Hf2AlNi2 (P4/mbm): setting volume per atom by biaxial strain in the (001) plane

Search over biaxial strain in the (001) plane for Hf2AlNi2 (P4/mbm). Target volume per atom: 15.75 Å³ ± 0.02 Å³. Method PET-MAD-S 1.6, program UPET. The grid of settings is fixed at -0.8, 0, +0.8 and +1.6 %, so every run has to use one of these.

Starting at -0.8 %: 15.68 Å³. As stretching a crystal usually gives it more volume, a value that is too low calls for a step toward +0.8 %. That run gives 15.93 Å³. Straight-line estimate: -0.35 %. Next run at 0 %, the nearest available, returns 15.79 Å³. No setting meets the target. -0.8 % and 0 % are neighbours, and 15.75 Å³ lies between their results, but neither result is within tolerance. The closest is 0 % at 15.79 Å³. A straight line between the two results reaches 15.75 Å³ at about -0.29 %.

Runs so far, in the order they were carried out:

| strain (%) | volume per atom (Å³) |
|---|---|
| -0.8 | 15.68 |
| 0.8 | 15.93 |
| 0 | 15.79 |